Band gap as a selection criterion for crystals that contain gallium

Which of 13 crystals that contain gallium has a band gap of 4.08 eV, within 0.10 eV? The band gap is calculated for one candidate at a time with WC in FLEUR. All structures used here had first been relaxed with PBEsol. The mean atomic mass of each candidate is already known and is listed below.

| candidate | structure | mean atomic mass (u) |
|---|---|---|
| YSc3GaN5 | R3m | 36.4 |
| GaBO3 | R-3c | 25.7 |
| AlGa2Sb3 | I-4m2 | 88.6 |
| Nb6GaSn | Pm-3 | 93.2 |
| GaN | rock salt | 41.9 |
| YGaN2 | P-4m2 | 46.7 |
| AlGa2N3 | P3m1 | 34.7 |
| GaInP2 | P-4m2 | 61.6 |
| AlGa4 | P4/nbm | 61.2 |
| Ti4AlGa3 | Pmmm | 53.5 |
| SrGa2H2 | P-3m1 | 45.8 |
| LaYGa2O6 | I-42m | 46.3 |
| GaAl3N4 | P-43m | 25.8 |

The choice is guided by earlier results for crystals that contain gallium, in which a higher mean atomic mass is mostly accompanied by a smaller band gap. Starting with YSc3GaN5, one obtains 0.26 eV. The result falls short of the target. The next candidate is therefore GaBO3, whose mean atomic mass is lower at 25.7 u, and it yields 4.13 eV. This crystal meets the target within the tolerance and is the one sought, found after two runs.